Selecting by ionisation energy among films with (100) faces that contain tellurium

In this section I look among 12 films with (100) faces that contain tellurium for one whose ionisation energy is 4.684 eV, to within 0.050 eV. Each candidate was calculated in turn with r2SCAN, using the unnamed code.

I begin with the band gap of the candidates, known from earlier calculations and given in the table below.

```json
[
  {"candidate": "ZnCd4Te4Se(100)", "crystal structure": "I-4m2", "film": "4.5 Å", "band gap (eV)": 2.157},
  {"candidate": "Sn2Te5(100)", "crystal structure": "C2/m", "film": "17.5 Å", "band gap (eV)": 0.831},
  {"candidate": "CuBiTeO(100)", "crystal structure": "P4/nmm", "film": "8.0 Å", "band gap (eV)": 0.274},
  {"candidate": "Zn4CdTe4Se(100)", "crystal structure": "Imm2", "film": "4.3 Å", "band gap (eV)": 2.715},
  {"candidate": "Cu2SnTe3(100)", "crystal structure": "Imm2", "film": "4.3 Å", "band gap (eV)": 0.459},
  {"candidate": "TeO2(100)", "crystal structure": "P2_12_12_1", "film": "8.6 Å", "band gap (eV)": 3.011},
  {"candidate": "GeSn4Te5(100)", "crystal structure": "I4", "film": "9.8 Å", "band gap (eV)": 0.948},
  {"candidate": "Zn4TeSe2S(100)", "crystal structure": "I-42m", "film": "11.4 Å", "band gap (eV)": 1.051},
  {"candidate": "Mg2Cd2HgTeSe4(100)", "crystal structure": "C2", "film": "4.8 Å", "band gap (eV)": 1.649},
  {"candidate": "Zn4BeTe2Se3(100)", "crystal structure": "Imm2", "film": "6.1 Å", "band gap (eV)": 1.810},
  {"candidate": "Zn2CdTe3(100)", "crystal structure": "I-4m2", "film": "4.4 Å", "band gap (eV)": 2.435},
  {"candidate": "MgZn2Te3(100)", "crystal structure": "Imm2", "film": "8.7 Å", "band gap (eV)": 2.614}
]
```

Earlier results for films with (100) faces that contain tellurium show that those with a larger band gap mostly have a higher ionisation energy. I use this to guide the choice of the next candidate.

1. I began with Zn4CdTe4Se(100), for which the ionisation energy comes out as 5.696 eV.
2. This is too high, so I turned to a crystal with a smaller band gap: Mg2Cd2HgTeSe4(100), whose band gap is 1.649 eV. It gives 5.911 eV.
3. With Mg2Cd2HgTeSe4(100) the value went the wrong way, against the expected tendency. Clearly the band gap does not settle the matter alone, and the search goes on. As the value is too high, I went on to CuBiTeO(100), whose band gap of 0.274 eV is smaller. The calculation gives 3.903 eV.
4. On a linear estimate, the target corresponds to a band gap of about 0.809 eV. Among the candidates not yet tried, Sn2Te5(100) is closest with 0.831 eV. Its result is 4.797 eV.
5. Since the value exceeds the target, the next candidate should have a smaller band gap. I chose Cu2SnTe3(100) (0.459 eV) and obtained 4.663 eV.

I stop here, since this crystal meets the target of 4.684 eV.